**Searching gallium-doped crystals for a wanted substitution energy**

Among 13 gallium-doped crystals, we want one whose substitution energy comes to 0.911 eV, within 0.100 eV. The calculations use PBE in VASP, one candidate at a time.

Earlier calculations give us the distance to the site's neighbours of every candidate, listed here:

```
candidate  crystal structure                      defect  mean distance to neighbours (Å)
MgSiO3                  C2/m  Ga-doped, cell of 30 atoms                             2.25
AlN                rock salt  Ga-doped, cell of 54 atoms                             2.08
AlInSbAs                 R3m  Ga-doped, cell of 28 atoms                             2.59
CaMnSi                P4/nmm  Ga-doped, cell of 24 atoms                             2.51
Ba2AgSi3                Fddd  Ga-doped, cell of 24 atoms                             2.51
Mo3Si                  Fm-3m  Ga-doped, cell of 32 atoms                             2.72
TaC                   P6_3mc  Ga-doped, cell of 32 atoms                             2.07
TiTaNbAl9               Fmm2  Ga-doped, cell of 36 atoms                             2.84
CoCl2                  I-42d  Ga-doped, cell of 30 atoms                             2.24
SnSiO4                C222_1  Ga-doped, cell of 24 atoms                             1.85
YCuAs2                P4/nmm  Ga-doped, cell of 32 atoms                             2.48
Ti6Sn2B                P-62m  Ga-doped, cell of 27 atoms                             2.79
Si3Ge                    R3m  Ga-doped, cell of 28 atoms                             2.41
```

Here is a helpful pattern from earlier results: among gallium-doped crystals, the substitution energy mostly falls as the distance to the site's neighbours rises. So we let the distance to the site's neighbours guide our choice.

For Ga-doped AlInSbAs, the first one we try, the substitution energy is −0.045 eV. Since the result is too low, the next candidate should have a smaller distance to the site's neighbours. We take Ga-doped Si3Ge (2.41 Å) and get 0.600 eV. The linear estimate from the last two results is a distance to the site's neighbours of about 2.32 Å. Among those left, Ga-doped MgSiO3 is nearest at 2.25 Å, and its result is 4.217 eV. This search ends without finding the crystal we wanted. According to the results so far and the rule we used to choose candidates, its distance to the site's neighbours should lie between 2.25 Å and 2.41 Å. None of the untried candidates has a distance to the site's neighbours in that range. Over all three runs, the closest result was the one for Ga-doped Si3Ge, at 0.600 eV.